This search looks for the biaxial strain in the (010) plane giving CuAgS (Cmcm) a density of 5.999 g/cm³, with a tolerance of 0.020 g/cm³. Each run is a PBE calculation in VASP. Only -3.6, -2.4, -1.2 and 0 % are on offer as run settings.

We begin at 0 %, which gives 5.874 g/cm³. -1.2 % was chosen next because stretching a crystal usually lowers its density and the last value was too low. It comes out at 5.958 g/cm³. The value moved towards the target without reaching it, so we go further, to -2.4 %, and get 6.045 g/cm³. No setting hits the target. -2.4 % and -1.2 % are neighbours and 5.999 g/cm³ lies between their results, but neither is within the tolerance. Closest is -1.2 % at 5.958 g/cm³. A straight line between the two reaches 5.999 g/cm³ at about -1.8 %.